**Screening films that contain antimony for a target ionisation energy**

Using PBE0@PBE in GPAW, we calculate the ionisation energy of 12 films that contain antimony one by one until we find an ionisation energy of 6.7 eV within 0.1 eV. We did not relax the structures again, since they had already been relaxed with PBEsol. Previous calculations have already given the band gap of all candidates, summarised below.

| candidate | crystal structure | film | band gap (eV) |
|---|---|---|---|
| BiSbTe2S(010) | Pm | 14.7 Å | 1.51 |
| Al7Sb2As5(110) | – | 14 Å, Sb at the surface | 1.49 |
| Al2SbAs(11-20) | P3m1 | 4.2 Å | 3.01 |
| Ba2LaSbO6(010) | C2/m | 9.1 Å | 4.31 |
| In2SbP(110) | – | 8 Å, Sb at the surface | 1.74 |
| Zn3SbP5(001) | – | 14 Å, Sb at the surface | 2.62 |
| GaSb(10-10) | – | 8 Å, Sb at the surface | 1.74 |
| ZnSb(010) | Pbca | 11.5 Å | 1.44 |
| Ga5SbAs4(100) | Imm2 | 8.1 Å | 2.15 |
| LiSbBr2F2(100) | Pmn2_1 | 7.8 Å | 4.86 |
| Al6SbAsP4(010) | Cm | 17.9 Å | 1.85 |
| Ga3SbAs2(100) | Imm2 | 8.3 Å | 2.14 |

Earlier results for films that contain antimony show that those with a larger band gap mostly have a higher ionisation energy. We use this to decide which candidate to try next.

For BiSbTe2S(010), the first crystal we calculate, the ionisation energy is 5.4 eV.

As the value falls short of the target, the next candidate is chosen with a larger band gap. This is Al2SbAs(11-20) (3.01 eV), which yields 6.2 eV.

A linear estimate from the last two points suggests a band gap near 3.95 eV. The closest remaining candidate is Ba2LaSbO6(010), at 4.31 eV, which gives 6.7 eV.

This is the crystal that meets the target of 6.7 eV, so the search is complete.